### Which pressure brings the lattice parameter a of PbClF (P4/nmm) to a set value?

Which pressure gives PbClF (P4/nmm) a lattice parameter a of 3.99 Å, to within 0.01 Å? Runs with PBEsol in Quantum ESPRESSO 7.5 settle the question. Only the settings 0, 2, 4 and 6 GPa are available for runs.

You start at 0 GPa and obtain 4.06 Å. The current value is too high. From physics we know that pressure usually shortens the lattice parameters, so 2 GPa is the sensible next choice. It yields 4.03 Å. The last two runs, joined by a straight line, suggest about 4.7 GPa. The closest available choice is 4 GPa, and it yields 3.99 Å. That meets the target within the tolerance. The search ends here, after three runs.